The target was a density of 6.947 g/cm³ for LaMnO3 (cubic perovskite), with a tolerance of 0.020 g/cm³, and the setting to find was the pressure. All runs used CHGNet 0.3.0 in the chgnet package. Runs were possible at 0, 3, 6, 9 and 12 GPa and at no other settings.

At 0 GPa, the first result was 6.547 g/cm³. Since pressure raises the density and the current value was too low, the next run went to 3 GPa. That run gave 6.675 g/cm³.

From a linear estimate based on the last two runs, the target lay at about 9.4 GPa. I used 9 GPa, the nearest setting available, and got 6.860 g/cm³. The last two runs, joined by a straight line, pointed to about 11.8 GPa. The closest setting I could use was 12 GPa, and it gave 6.952 g/cm³. With that run inside the tolerance, the search was complete after four runs.